Biaxial strain in the (110) plane required for a given mean nearest-neighbour distance of ZrSO (P4/nmm)

The biaxial strain in the (110) plane is sought at which ZrSO (P4/nmm) has a mean nearest-neighbour distance of 2.3632 Å, with a tolerance of 0.0030 Å. Calculations with MACE-MPA-0 in MACE decide the question. Only the settings -3.6, -2.4, -1.2 and 0 % can be computed.

The search begins at 0 %, where the value obtained is 2.3831 Å. It is known that stretching a crystal usually moves its atoms apart. With the present value too high, the next run uses −1.2 % and gives 2.3639 Å. The deviation from 2.3632 Å is within the tolerance. The search is complete after two runs.